We screened 10 crystals of three elements for a lattice thermal conductivity at 300 K of 21.80 W/(m K), within 2.00 W/(m K), by calculating one candidate at a time with PBEsol in the unnamed plane-wave code. Values of the transverse speed of sound from earlier calculations were available for all candidates and are given below.

```
candidate                  transverse speed of sound (km/s)
ScAl5N6 (P3m1)                                         5.14
In5As3P2 (R3m)                                         2.32
InCuTe2 (I-42d)                                        1.85
Zr3Ge3N8 (R-3m)                                        3.54
Ga7InSb8 (F-43m)                                       2.20
In2SbAs (P3m1)                                         1.97
ZnBeS2 (Pmc2_1)                                        3.65
SiGe5N8 (R-3m)                                         5.38
ZnBeS2 (I-42d)                                         3.71
RbZnF3 (cubic perovskite)                              2.75
```

Among crystals of three elements, a higher transverse speed of sound had mostly gone with a higher lattice thermal conductivity at 300 K in earlier results, and this was used to select the next candidate.

1. The search started with SiGe5N8 and obtained 48.36 W/(m K).
2. The result exceeded the target, so a candidate with a lower transverse speed of sound was calculated next. For ZnBeS2 (I-42d), with 3.71 km/s, the result was 21.09 W/(m K).

The search among crystals ended here, as this candidate matched the target within the tolerance.